Finding a band gap match among crystals that contain gallium

Search across 11 crystals that contain gallium. Target band gap: 0.465 eV ± 0.060 eV. Each candidate is run with LDA (VWN) in FLEUR. Before this step, each structure was relaxed with PBEsol.

Known mean atomic mass for each candidate:

\begin{tabular}{lrr}
\hline
candidate & structure & mean atomic mass (u) \\
\hline
Al3GaP4 & P-43m & 34.32 \\
Zn2GaInNi4 & Pmmm & 68.76 \\
GaInCu2O4 & P-3m1 & 46.95 \\
GaInP2 & P-4m2 & 61.62 \\
AlGa2InP4 & Pm & 50.64 \\
GaHg3 & I4/mmm & 167.87 \\
ZnGa2O4 & spinel & 38.40 \\
GaIn3N4 & C2/m & 58.78 \\
Sc4AlGaN6 & P4/mmm & 30.05 \\
Ga2InP3 & I-4m2 & 57.86 \\
GaIn & CsCl type & 92.27 \\
\hline
\end{tabular}

Guide for the selection: in earlier results for crystals that contain gallium, mean atomic masses and band gaps mostly move in opposite directions.

1. First candidate: ZnGa2O4. Band gap: 2.506 eV.
2. Result too high. Next candidate GaHg3, mean atomic mass 167.87 u, higher than before. Result 0.000 eV.
3. This lies below the target. A crystal with a lower mean atomic mass is tried next: Zn2GaInNi4, at 68.76 u. The result is 0.000 eV.
4. The result is below target, so GaInCu2O4, with a lower mean atomic mass of 46.95 u, is next. It gives 0.485 eV.

The result is close enough to 0.465 eV, so this crystal is the one. Search finished.